## Search for the pressure that gives AlGaInN3 (Cmc2_1) the wanted minimum direct gap

Using GPAW with HSE06@PBE, a series of runs for AlGaInN3 (Cmc2_1) was made to locate the pressure that gives a minimum direct gap of 2.66 eV to within 0.01 eV. Prior to computing the properties, each structure was relaxed with PBEsol. Runs are restricted to 0, 2.5, 5 and 10 GPa.

A value of 2.58 eV is obtained in the first run, at 0 GPa. At the outermost setting the value already fell short of the target, which leaves settings on one side only. Of these, 2.5 GPa is run next, with a result of 2.66 eV. Since this is within the tolerance, no further runs are needed, and the search is complete after two runs.